Search among crystals of space group I4/mmm that contain nitrogen for a wanted density of states near the Fermi level

Of 13 crystals of space group I4/mmm that contain nitrogen, which reaches a density of states near the Fermi level of 0.25 states/eV per atom (tolerance 0.02 states/eV per atom)? Each candidate is calculated in turn with LDA in Quantum ESPRESSO. Earlier calculations give the following volume per atom for the candidates.

| candidate | volume per atom (Å³) |
|---|---|
| YSc2N3 | 12.00 |
| Mo4N3 | 10.56 |
| ZrTi2N3 | 10.06 |
| HfNb2CN2 | 10.82 |
| Hf4TiN5 | 10.80 |
| Ti2VCN2 | 8.94 |
| HfTi2CN2 | 10.14 |
| Hf4NbN5 | 10.98 |
| ZrTi4N5 | 9.68 |
| Zr2HfCN2 | 11.73 |
| W4N3 | 10.75 |
| Ti2Nb2CN3 | 9.90 |
| Ti2MoCN2 | 9.42 |

Earlier results for crystals of space group I4/mmm that contain nitrogen show that a larger volume per atom mostly goes with a lower density of states near the Fermi level. This guides the choice of the next candidate.

Run 1: Ti2MoCN2. Result 0.43 states/eV per atom. A larger volume per atom should lower the result. Candidate HfTi2CN2 (10.14 Å³) gives 0.36 states/eV per atom. From a linear estimate the target lies at a volume per atom of about 11.27 Å³. Hf4NbN5, with 10.98 Å³, comes nearest of those left and gives 0.28 states/eV per atom. The result is too high. The next candidate is Zr2HfCN2, with a larger volume per atom of 11.73 Å³. It gives 0.25 states/eV per atom. The target was 0.25 states/eV per atom, and this crystal meets it. Search stopped after four runs.